Using PBE in Quantum ESPRESSO, we look for the biaxial strain in the (0001) plane that brings the band gap of Al2GaInO6 (R3) to 3.16 eV, within 0.03 eV. We're limited here, because the only settings available for a run are -1.2, 0, +1.2 and +2.4 %.

We start at 0 %, which gives 3.01 eV. We're too low, and we need a second point to see the trend, so we run at +1.2 %. The result is 2.84 eV. Following a straight line through the last two results lands us near -1.1 %. Running at the closest setting, -1.2 %, we get 3.15 eV. That result is within the tolerance, and the search ends.